We ask at which pressure the minimum direct gap of Zn3SO2 (Imm2) reaches 0.54 eV, within 0.01 eV. PBE calculations in GPAW answer this. Calculations are available only at 0, 3, 6 and 12 GPa.

The first run, at 0 GPa, gives 0.48 eV. The search began at an end of the available settings. That result falls short of the target. The next candidate is 6 GPa, on the only side left. It yields 0.60 eV. A linear estimate from the last two runs gives about 3.0 GPa. We run at 3 GPa, the closest setting, and obtain 0.54 eV. The result lies within the tolerance. The search ends after three runs.